### Exercise: adjusting the biaxial strain in the (10-10) plane to set the density of Ta6CN2 (P312)

At what biaxial strain in the (10-10) plane does the density of Ta6CN2 (P312) reach 15.066 g/cm³, to within 0.030 g/cm³? We answer this with calculations using BLYP in SIESTA 5.4.2. Calculations can only be run at the following settings: -1.6, -0.8, 0, +0.8 and +1.6 %.

We start at +0.8 %, which gives 14.644 g/cm³. Our value is too low. It is known that stretching a crystal usually lowers its density, so the search continues with -0.8 %. This gives 14.932 g/cm³. A straight line through the last two runs reaches the target at about -1.54 %. The nearest available setting is -1.6 %, which gives 15.078 g/cm³. This is within the tolerance, so the search stops here.

The runs discussed so far are summarised below, in the order in which they were performed.

| strain (%) | density (g/cm³) |
|---|---|
| 0.8 | 14.644 |
| -0.8 | 14.932 |
| -1.6 | 15.078 |